Task: find the biaxial strain in the (100) plane at which the density of Co2PtSi6 (Immm) reaches 6.49 g/cm³, within 0.01 g/cm³. Calculations with PET-OMat-S in UPET answer this. Runs are possible only at -2.25, -1.5, -0.75 and 0 %.

The first run, at 0 %, gives 6.40 g/cm³. Current value: too low. It is known that stretching a crystal usually lowers its density. Accordingly, -1.5 % comes next and gives 6.50 g/cm³. Here the search ends, since the result is within the tolerance. By interpolation between runs, about -1.350 % would give exactly 6.49 g/cm³.